We look for the shear strain between [100] and [001] at which FeNi (P4/mmm) has a mean nearest-neighbour distance of 2.4705 Å. A result within 0.0008 Å of this counts as a match. All runs use PBEsol in GPAW. Only the following settings are open to us for calculations: 0, +1.12, +2.25 and +3.38 %. Any answer must come from one of these.

As a starting point we choose 0 %, and the calculation gives 2.4761 Å. A value that is too high at an extreme setting narrows the search a good deal: only the settings on one side are left. Following this, we move on to +2.25 %. The calculation gives 2.4705 Å. That result lies within the tolerance, and we can stop here. The search took two runs.